This search asks which of 14 crystals that contain lithium reaches a bulk modulus of 39.52 GPa, with a tolerance of 6.00 GPa. The calculations use MACE-MPA-0+D3(BJ) in MACE 0.3.16 and treat the candidates one by one.

The table below lists the formation energy of all candidates, taken from calculations done earlier.

```
candidate    structure  formation energy (eV/atom)
LiCu7O4           P2/m                     -0.5943
RbLiTa2O6        Fm-3m                     -2.7616
LiScO2        P4_12_12                     -3.0253
SrLi2TaNbO7     P4/mmm                     -2.9136
LiHO            P4/nmm                     -1.7258
Li2SnS3         Cmc2_1                     -1.0128
LiGaS2          Pmn2_1                     -1.0450
Li3NbTe3Se         R3m                     -0.6763
LiBH8O7            P-1                     -1.4449
Li3TaNb2O9          Cm                     -2.6401
Li2CdGeO4       C222_1                     -1.9277
LiScNbAlO6          Pm                     -2.9778
NaLiTa2O6        Fm-3m                     -2.7939
CaLiSiHO4         P2_1                     -2.7046
```

A helpful pattern comes from earlier results for crystals that contain lithium: when the formation energy is higher, the bulk modulus is mostly lower. We use this to decide where to look.

The first candidate is LiScNbAlO6, and the calculation gives a bulk modulus of 100.04 GPa. The result is too high. Following our rule, we turn to Li2CdGeO4, which has a higher formation energy of -1.9277 eV/atom, and obtain 79.02 GPa. To bring the value down toward the target, we pick a crystal with a higher formation energy, namely LiBH8O7 with -1.4449 eV/atom. It yields 33.93 GPa. This crystal therefore meets the target of 39.52 GPa within the tolerance, and the search stops after three runs.